## Search of films with (110) faces for a crystal of given electron affinity

Which of 12 films with (110) faces has an electron affinity of 3.956 eV, within 0.200 eV? I calculate the electron affinity one candidate at a time with PBEsol in GPAW. The crystal structures were relaxed beforehand with r2SCAN. I start from the band gaps of the candidates, which earlier calculations provide:

| candidate | crystal structure | film | band gap (eV) |
|---|---|---|---|
| ZrSeS(110) | Imma | 10.7 Å | 0.553 |
| NaLuSeS(110) | I4_1md | 11.9 Å | 2.080 |
| AlN(110) | zinc blende | 9.3 Å | 2.655 |
| BeSiAs2(110) | I-42d | 11.3 Å | 0.489 |
| GaAs(110) | zinc blende | 18.4 Å | 0.867 |
| CaC2(110) | I4/mmm | 13.5 Å | 1.375 |
| SnSiO4(110) | C222_1 | 15.3 Å | 2.649 |
| Pb2SeS(110) | P4/mmm | 6.0 Å | 1.484 |
| MgPb2Te2Se(110) | I4mm | 6.3 Å | 0.661 |
| ZnTe(110) | zinc blende | 17.5 Å | 1.528 |
| Rb2SiF6(110) | Fm-3m | 12.2 Å | 6.660 |
| Li3ICl2(110) | I4/mmm | 8.2 Å | 4.996 |

Earlier results for films with (110) faces show that those with a larger band gap mostly have a smaller electron affinity. I use this to guide the choice. The first candidate is AlN(110), and its electron affinity comes out as 3.026 eV. Since the value falls short, I move to a smaller band gap and choose CaC2(110) (1.375 eV). The result is 3.600 eV. From a straight line through the two latest results, the target lies near a band gap of 0.581 eV. ZrSeS(110), with 0.553 eV, is closest and gives 5.241 eV. That is too high, so I turn to a crystal with a larger band gap: GaAs(110), at 0.867 eV. It gives 3.984 eV. This is the crystal I was looking for, so the search ends here.